### Selecting from crystals of space group Cm by density

Runs with PET-OMAD-S in UPET are used to find a crystal with a density of 6.06 g/cm³, within 0.10 g/cm³. There are 10 crystals of space group Cm to choose from, and they are calculated one at a time.

The mean atomic mass is known for all candidates. The table lists it.

| candidate | mean atomic mass (u) |
|---|---|
| Ga3InN4 | 47.5 |
| Ge5C7 | 37.3 |
| Al3InAs4 | 61.9 |
| MgGe2SnN4 | 43.0 |
| Y3Al3In2N8 | 43.1 |
| Mg3ZnO4 | 25.3 |
| WMo3N2 | 83.3 |
| Al2GaPN2 | 30.4 |
| MgVAsO6 | 27.4 |
| Al4Te2SeS | 59.3 |

For crystals of space group Cm, earlier results link mean atomic mass and density. A higher value of one mostly comes with a higher value of the other. The choice of candidates follows this. The first run is for Ge5C7. It gives 5.02 g/cm³. Too low a value calls for a higher mean atomic mass. The next candidate is Y3Al3In2N8, at 43.1 u. The result is 6.12 g/cm³. The tolerance is met. The search ends after two runs.